We search 11 crystals that contain barium for an elastic constant C44 of 17.52 GPa, within 1.00 GPa. Each candidate is calculated in turn with PET-OMat-S+D3(BJ) in UPET 0.3.1.

The following table lists the mean nearest-neighbour distance of the candidates. All values come from earlier calculations.

```
candidate,mean nearest-neighbour distance (Å)
BaTa2Nb2O11 (R-3m),1.9369
Ba2PI (R-3m),3.3068
BaSr2AsP (P4mm),2.9660
BaTe (rock salt),3.4975
BaPb2P2 (P-3m1),2.8611
Ba4Bi2O (I4/mmm),3.0436
Ba4Sb2O (I4/mmm),3.0135
BaSe (rock salt),3.3043
Ba6GeO8 (Fm-3m),2.3903
BaCa2AsP (P4mm),2.8456
BaO (rock salt),2.7849
```

In earlier results for crystals that contain barium, the mean nearest-neighbour distance and the elastic constant C44 mostly move in opposite directions. A larger mean nearest-neighbour distance thus points to a lower elastic constant C44. This guides the choice.

1. The first candidate is BaSe. Its elastic constant C44 comes out at 14.37 GPa.
2. Since the result is too low, Ba4Bi2O comes next. Its mean nearest-neighbour distance of 3.0436 Å is smaller. The calculation gives 15.91 GPa.
3. The last two results suggest, on a straight line, a mean nearest-neighbour distance of about 2.7711 Å. So BaO comes next, with 2.7849 Å. It gives 34.60 GPa.
4. A straight line through the last two results puts the target at a mean nearest-neighbour distance of about 3.0213 Å. Of the crystals left, Ba4Sb2O comes nearest, with 3.0135 Å. It gives 16.52 GPa.

This crystal meets the target of 17.52 GPa. No more candidates need testing.